Target: a maximum zone-centre phonon frequency without LO shift of 457 cm⁻¹ ± 30 cm⁻¹, among 13 crystals that contain strontium. Each maximum zone-centre phonon frequency without LO shift is calculated individually with PBEsol in VASP 6.6.1.

The table lists the volume per atom of each candidate, taken from earlier calculations.

| candidate | structure | volume per atom (Å³) |
|---|---|---|
| Cs5Sr2Sb3 | I4/mmm | 46.759 |
| Sr2ZnAs2 | I4/mmm | 30.997 |
| SrSiAs2 | I-42d | 24.765 |
| Sr3SiO | Pm-3m | 24.926 |
| SrMgTe2 | R-3m | 30.702 |
| Sr3SeO2 | I4/mmm | 22.018 |
| SrLiGaP2 | I-4m2 | 19.229 |
| BaSrO4 | Cmmm | 14.965 |
| SrCa | P4/mmm | 46.263 |
| Sr2Hg | I4/mmm | 36.998 |
| SrCaZr2O6 | Cmmm | 13.424 |
| BaSrTi2O6 | Imm2 | 12.340 |
| SrLaAlO4 | I4mm | 12.509 |

Earlier results for crystals that contain strontium show that those with a larger volume per atom mostly have a lower maximum zone-centre phonon frequency without LO shift. This guides the choice of the next candidate. First, Cs5Sr2Sb3 is calculated, giving a maximum zone-centre phonon frequency without LO shift of 121 cm⁻¹. The result is below the target. We move to a smaller volume per atom and try SrMgTe2 (30.702 Å³), which gives 218 cm⁻¹. Since the value is too low, we choose Sr3SeO2, whose volume per atom is smaller at 22.018 Å³. The result is 341 cm⁻¹. A straight line through the last two results puts the target at a volume per atom of about 13.828 Å³. Of the remaining candidates, SrCaZr2O6 comes nearest (13.424 Å³) and gives 759 cm⁻¹. From a linear estimate, the target lies at a volume per atom of about 19.633 Å³. Among the candidates left, SrLiGaP2 is closest with 19.229 Å³, giving 442 cm⁻¹. The search therefore ends here, with this crystal as the one sought.